A surface energy of 0.9 J/m², within 0.1 J/m², is the target of this search among 9 films with (11-20) faces. For each candidate, the surface energy is obtained from a separate SevenNet-l3i5 calculation in SevenNet. The mean nearest-neighbour distance of each candidate, known from earlier calculations, is listed below.

| candidate | crystal structure | film | mean nearest-neighbour distance (Å) |
|---|---|---|---|
| BaMgC2O6(11-20) | R-3m | 7.5 Å | 1.511 |
| SnGeSiC(11-20) | R3m | 5.6 Å | 2.051 |
| Nb2C(11-20) | CdI2 type | 7.8 Å | 2.119 |
| MnZnS2(11-20) | P3m1 | 3.8 Å | 2.300 |
| SnPbTe2(11-20) | R-3m | 6.9 Å | 3.074 |
| Zn2Cd2Te3Se(11-20) | R3m | 6.7 Å | 2.638 |
| TlSbTe2(11-20) | R-3m | 6.7 Å | 3.111 |
| In5As4P(11-20) | R3m | 6.5 Å | 2.646 |
| SrCa4S5(11-20) | R-3m | 4.0 Å | 2.674 |

Among films with (11-20) faces, earlier results show that the surface energy is mostly lower where the mean nearest-neighbour distance is larger. The candidates are chosen with this in mind.

The search starts with Zn2Cd2Te3Se(11-20), which gives 0.2 J/m².

This result is below the target, so a crystal with a smaller mean nearest-neighbour distance is taken next: SnGeSiC(11-20), whose mean nearest-neighbour distance is 2.051 Å. It gives 0.9 J/m².

The target is thereby met within the tolerance, and this crystal is taken as the one looked for.